Screening crystals that contain lithium for a given Fermi velocity

Question: which of 11 crystals that contain lithium reaches a Fermi velocity of 7.5 ×10⁵ m/s, within 0.3 ×10⁵ m/s? Candidates are taken one by one and calculated with PBE in ABINIT 10.8.3. These values rest on structures relaxed earlier with PBEsol. Below, the candidates are listed with their known mean atomic masses.

| candidate | mean atomic mass (u) |
|---|---|
| LiInAg2 (Heusler) | 84 |
| LiTiO2 (R-3m) | 22 |
| LiMgSn (half-Heusler) | 50 |
| LiAg2Sn (Heusler) | 85 |
| LiC (rock salt) | 9 |
| LiMoO2 (R-3m) | 34 |
| LiC (WC type) | 9 |
| LiC (P6_3/mmc) | 9 |
| LiWO2 (R-3m) | 56 |
| LiZrPt2 (Heusler) | 122 |
| LiAlAg2 (Heusler) | 62 |

In previous results for crystals that contain lithium, the Fermi velocity is mostly higher when the mean atomic mass is higher. That trend guides which candidate to try.

We start with LiC (rock salt). Its Fermi velocity comes out as 5.5 ×10⁵ m/s.

The value falls short, so the next choice is LiMoO2, with a higher mean atomic mass of 34 u. It comes out at 7.4 ×10⁵ m/s.

The result is within the tolerance. This is the crystal we were searching for.